Among 14 films with (11-20) faces that contain carbon, a crystal is sought whose electron affinity equals 3.45 eV, within 0.10 eV. Each candidate is calculated in turn with PBE in GPAW.

The following table lists the band gap of each candidate, known from earlier calculations.

```
candidate	crystal structure	film	band gap (eV)
SiC(11-20)	P-6m2	10.8 Å	0.683
SnC(11-20)	wurtzite	3.6 Å, H-capped	3.648
TiSiC2(11-20)	P3m1	6.4 Å	0.835
Al2CS(11-20)	R3m	8.6 Å	0.624
HfSiC2(11-20)	R3m	6.6 Å	0.793
ZrCdSeC(11-20)	P3m1	4.0 Å	1.159
TaGaC2(11-20)	R3m	6.9 Å	0.630
In2TeC(11-20)	R3m	4.0 Å	1.049
SiSnC2(11-20)	P3m1	5.0 Å	0.000
TiSi3C4(11-20)	P3m1	7.8 Å	0.803
Al2TeC(11-20)	–	7 Å, Te at the surface	0.833
Si6GeC(11-20)	P3m1	9.2 Å	0.417
MgSnTeC(11-20)	R3m	5.8 Å	0.337
Na2PtC2(11-20)	P-3m1	4.5 Å	0.842
```

Among films with (11-20) faces that contain carbon, a larger band gap has mostly gone with a smaller electron affinity in earlier results. The choice of candidate follows this. Calculation begins with Si6GeC(11-20), which gives 4.52 eV. The value is above the target. Moving to a larger band gap, the search turns to ZrCdSeC(11-20) (1.159 eV), which gives 2.99 eV. A linear estimate puts the target at a band gap of about 0.936 eV. Of the remaining crystals, Na2PtC2(11-20) is nearest, at 0.842 eV, and it yields 2.14 eV. The rule of thumb fails for Na2PtC2(11-20), whose result moved away from the target, indicating that the band gap does not account for everything. More candidates follow. Since the result falls short of the target, the next candidate is Al2CS(11-20), with a smaller band gap of 0.624 eV. Its result is 3.98 eV. A larger band gap is needed after this high result, and TiSiC2(11-20), at 0.835 eV, is calculated next, giving 3.46 eV. That crystal meets the target of 3.45 eV, and the search stops here.